For ZnCo6GeC2 (P4/mmm), the biaxial strain in the (001) plane is sought that brings the mean nearest-neighbour distance to 2.000 Å, within 0.001 Å, using r2SCAN calculations in the unnamed code. Calculations are available only at -1.6, -0.8, 0, +0.8 and +1.6 %.

At 0 %, the first run yields 1.989 Å. The current value is too low, and stretching a crystal usually moves its atoms apart. This points to +1.6 % as the next setting. It gives 2.000 Å. This is within the tolerance, so the search ends.